## Finding a crystal with the right band gap among crystals of 5 elements

Our goal is to find, among 11 crystals of 5 elements, a crystal with a band gap of 1.1 eV, to within 0.1 eV. The band gap is calculated with BLYP in VASP 6.6.1, one candidate at a time. These calculations use structures that were relaxed with a different method, PBEsol. The mean atomic mass is known for each crystal on the list:

```
candidate             mean atomic mass (u)
HfTiSiGeO8 (Pm)                         38
BaSrTiSnO6 (Pmmm)                       49
BaSr2CaZr4O12 (Imm2)                    45
Lu4ScAl2GaO12 (R3)                      53
Al2In2BiSbAs2 (Pmm2)                    96
NaAg3Sb4Se7S (R3m)                      89
Na3AgSb4Se7S (Cm)                       78
Cs2Ag4IBrCl4 (Pm)                       87
Fe6CoNi2Pd2Pt (Cm)                      77
Na2Ag2Sb4Se7S (Cm)                      83
La4Cu2AgAuSe8 (P2)                     101
```

We can use a trend from earlier results: among crystals of 5 elements, when the mean atomic mass goes up, the band gap mostly goes down. So when the band gap should be smaller, we pick a candidate whose mean atomic mass is higher.

We begin with Cs2Ag4IBrCl4. The calculation gives 2.2 eV. Too high. La4Cu2AgAuSe8, whose mean atomic mass is 101 u, is higher in mean atomic mass and gives 1.1 eV. So this crystal is the one we wanted, and we are done.